## Finding the biaxial strain in the (001) plane that gives Ge3SnO8 (Pmmm) a set in-plane stress

At which biaxial strain in the (001) plane does the in-plane stress of Ge3SnO8 (Pmmm) come to −21.7 GPa, within 2.0 GPa? We find out with PBE in Quantum ESPRESSO. Our data set gives results at -3, -1.5, +1.5 and +3 % only.

We begin with +1.5 %. This gives 8.0 GPa. Here more stretching needs more tensile stress. Our result is too high, so −1.5 % is the sensible next step. It yields −9.4 GPa.

The last two runs give a linear estimate of about −3.6 %. We choose −3 %, the closest setting, and find −20.5 GPa. This meets the target of −21.7 GPa. The search ends.